We now ask which of 15 crystals of four elements has a Debye temperature of 190.4 K, within 10.0 K, calculating the Debye temperature for one candidate at a time with MACE-MPA-0 in MACE. The following table summarises the mean nearest-neighbour distance for all candidates, as obtained in earlier calculations.

| candidate | structure | mean nearest-neighbour distance (Å) |
|---|---|---|
| ZnCu2GeTe4 | Aem2 | 2.612 |
| GaAg2BiO4 | P-3m1 | 2.132 |
| ZrCrMoN3 | P3m1 | 2.146 |
| SrCaZnN2 | Cmcm | 2.096 |
| TaAu3Te2S2 | Cmm2 | 2.504 |
| Sr2TiReO6 | Fm-3m | 2.149 |
| Ba2RuPbO6 | P4/mmm | 2.228 |
| PdPt5Si5Ge | Pmm2 | 2.444 |
| SrZnAl2As | P3m1 | 2.652 |
| YSc3AlN5 | R3m | 2.240 |
| GaIn2Cu3O6 | P-3m1 | 1.933 |
| Co3Pd2MoSi3 | Amm2 | 2.347 |
| Li4FeCuO4 | P2/m | 2.003 |
| In3AsPN | Cm | 2.368 |
| CaCdC2O6 | P2_1/c | 1.504 |

Since earlier results for crystals of four elements mostly pair a larger mean nearest-neighbour distance with a lower Debye temperature, we can use the mean nearest-neighbour distance to steer the search among these candidates.

The search opens with Co3Pd2MoSi3, whose calculated Debye temperature is 442.9 K. This is too high, so a crystal with a larger mean nearest-neighbour distance is chosen next: SrZnAl2As, with a mean nearest-neighbour distance of 2.652 Å. It gives 174.0 K. A straight line through the last two results puts the target at a mean nearest-neighbour distance of about 2.633 Å. Of the crystals left, ZnCu2GeTe4 comes nearest, with 2.612 Å, and it gives 191.2 K. Since this is within the tolerance of the target, this crystal is the one we were looking for.